### Which pressure gives CoPd3Si2Ge2 (Pm) the wanted lattice parameter a

Runs with r2SCAN in VASP determine at which pressure the lattice parameter a of CoPd3Si2Ge2 (Pm) equals 5.5477 Å, within 0.0040 Å. For this question, the workflow performs runs at 0, 3, 6 and 9 GPa and at no intermediate setting.

The search begins at 0 GPa, with a result of 5.6192 Å.
The value so far is too high. Since pressure usually shortens the lattice parameters, the search moves to 6 GPa, which gives 5.5689 Å.
A straight line through the last two runs reaches the target at about 8.5 GPa. The nearest available setting is 9 GPa, which gives 5.5469 Å.
The target of 5.5477 Å is met within the tolerance, so no further run is needed.